Among 11 crystals that contain tellurium, I looked for one with a phonon-limited hole mobility at 300 K of 81.4 cm²/(V s), within 6.0 cm²/(V s), calculating one at a time with PBEsol in Quantum ESPRESSO. Mobilities combine HSE06 bands (VASP) with GGA electron–phonon couplings (Quantum ESPRESSO).

Earlier calculations already give the effective hole mass of every candidate, listed below.

```
candidate	structure	hole mass (mₑ)
Li2Te	antifluorite	0.448
CdTe	wurtzite	0.160
MgTe	zinc blende	0.404
Zn2TeS	P-4m2	0.228
ZnBeTeSe	P3m1	0.322
CdTe	zinc blende	0.133
Cd2TeS	P-4m2	0.143
CaTe	rock salt	0.303
BaTe	rock salt	0.366
ZnTe	zinc blende	0.184
SrTe	rock salt	0.329
```

To choose, I relied on what earlier results show for crystals that contain tellurium: where the effective hole mass is larger, the phonon-limited hole mobility at 300 K is mostly lower.

I started with Zn2TeS, which gave 184.7 cm²/(V s). The value was above the target. Going to a larger effective hole mass meant MgTe, at 0.404 mₑ, which gave 30.8 cm²/(V s). The last two results, joined by a straight line, point to an effective hole mass of about 0.346 mₑ. Among those left, SrTe is closest with 0.329 mₑ. Its result was 53.5 cm²/(V s). Since the result was too low, I moved to a crystal with a smaller effective hole mass, CaTe (0.303 mₑ), and got 77.7 cm²/(V s). That puts it within the tolerance, so I stopped the search with this crystal.